Finding the biaxial strain in the (100) plane that gives LiLaVAs2 (Pmmm) a target density of states near the Fermi level

The question is at which biaxial strain in the (100) plane the density of states near the Fermi level of LiLaVAs2 (Pmmm) reaches 0.611 states/eV per atom, within 0.004 states/eV per atom. I approached it with PBEsol calculations in PySCF 2.15.1. Runs are possible at 0, +1.2, +2.4 and +3.6 % and at no other settings.

At 0 %, the calculation gives 0.589 states/eV per atom.

Since the starting point was an extreme setting and the result was too low, the search can only move in one direction. The next candidate is +1.2 %, and it yields 0.611 states/eV per atom.

That is close enough to the target of 0.611 states/eV per atom, and the search concludes after two runs.